Strain along [001] under uniaxial stress needed for a given volume per atom in Ni2SiGe (Pmn2_1)

At what strain along [001] under uniaxial stress does the volume per atom of Ni2SiGe (Pmn2_1) come to 13.03 Å³, within a tolerance of 0.01 Å³? Calculations with PBE in VASP are used to find out. Calculations for this entry are available only at -2.4, -1.2, 0, +1.2 and +2.4 %.

The search begins at 0 %, where the result is 12.97 Å³. The value so far is too low, and since stretching a crystal usually gives it more volume, the next setting to try is +2.4 %, which gives 13.09 Å³.

A straight line through the last two runs reaches the target at about +1.2 %. The nearest available setting is +1.2 %, which gives 13.03 Å³. The value is close enough to the target of 13.03 Å³, which ends the search after three runs.

The following table gathers all of these runs in the order in which they were carried out.

| strain (%) | volume per atom (Å³) |
|---|---|
| 0 | 12.97 |
| 2.4 | 13.09 |
| 1.2 | 13.03 |